## The formation energy of crystals that contain tin: looking for a target value

Which of 10 crystals that contain tin has a formation energy of -1.420 eV/atom, within 0.080 eV/atom? To find out, the formation energy was calculated for one candidate after another with PBEsol in VASP 6.6.1.

The table below lists the volume per atom of each candidate, taken from earlier calculations.

| candidate | structure | volume per atom (Å³) |
|---|---|---|
| CrCuSn2O6 | R3 | 11.26 |
| ZrSn2PbO8 | Cmm2 | 12.84 |
| Cu4Hg2GeSnO8 | Amm2 | 13.16 |
| Sn3Se2S | Immm | 25.46 |
| Si5Ge4SnC2 | Pm | 17.60 |
| Ca2AgSn | Amm2 | 26.77 |
| Mn3Sn | I4/mmm | 13.63 |
| Ba2GeSnO6 | P4/mmm | 13.14 |
| Sn2SO5 | C2/m | 14.60 |
| SnPbSeS | P3m1 | 26.83 |

Previous results indicate that, for crystals that contain tin, those with a larger volume per atom tend to have a higher formation energy as well. I used this to select the candidates.

The first candidate is Cu4Hg2GeSnO8, and its formation energy comes out as -0.760 eV/atom. The value is above the target, so the next candidate has a smaller volume per atom. This is CrCuSn2O6 (11.26 Å³), which gives -1.474 eV/atom. Since this is within the tolerance, the search ended here with the crystal that was being looked for, having needed two runs.